## Picking a crystal by ionisation energy among films that contain fluorine

The question is which of 10 films that contain fluorine has an ionisation energy of 7.872 eV, within 0.200 eV. I calculated the ionisation energy with HSE06@PBE in GPAW 26.7.0, one candidate at a time. Before these calculations, the structures had been relaxed with PBE, which is another method. For each candidate, the band gap is already available from earlier calculations:

| candidate | crystal structure | film | band gap (eV) |
|---|---|---|---|
| Li2HfF6(11-20) | P-31m | 10.1 Å | 7.0 |
| Ca2HF3(111) | – | 13 Å, H at the surface | 5.7 |
| LiAgF2(110) | I-42d | 5.5 Å | 4.0 |
| Sr2ZnCdP2F2(100) | – | 8 Å, Cd at the surface | 1.1 |
| BaCdSbF(100) | P4/nmm | 7.0 Å | 0.9 |
| PbF2(001) | Pnma | 3.9 Å | 5.7 |
| Na4H3F(110) | P4/mmm | 4.8 Å | 4.1 |
| CaHF(110) | half-Heusler | 9.7 Å | 4.9 |
| Na2BrF(110) | P4/mmm | 11.2 Å | 6.1 |
| Rb2SnF6(10-10) | P-3m1 | 21.4 Å | 7.5 |

The earlier results for films that contain fluorine point to a trend: a larger band gap mostly goes along with a higher ionisation energy. That's what guides the choice here. I started with Li2HfF6(11-20), which gives 9.416 eV. That's too high, so next is a crystal with a smaller band gap: Ca2HF3(111), at 5.7 eV. It gives 6.806 eV. From the last two results, a linear estimate gives a band gap of about 6.2 eV. Of the remaining crystals, Na2BrF(110) is nearest with 6.1 eV. Its result is 7.906 eV. This crystal fits 7.872 eV, which means the search is over after three runs.